# Finding the biaxial strain in the (111) plane at which NaF (rock salt) reaches the wanted band gap

For NaF (rock salt), I look for the biaxial strain in the (111) plane at which the band gap comes to 10.220 eV, within 0.020 eV, using G0W0@PBE in ABINIT. I relaxed the crystal structures beforehand with PBE, a different method from the one behind these values. Keep in mind that the setup allows -2, -1, 0, +1 and +2 % and nothing else.

I start at 0 % and get 10.424 eV. The value is too high. With only one run I cannot tell the direction, so I try -1 % next and get 10.486 eV. That step takes me further from the target. I go the other way to +2 % and get 10.209 eV. This lies within the tolerance, so I stop the search.

The table below lists all the runs I describe above, in the order I ran them.

```
strain (%)  band gap (eV)
0                  10.424
-1                 10.486
2                  10.209
```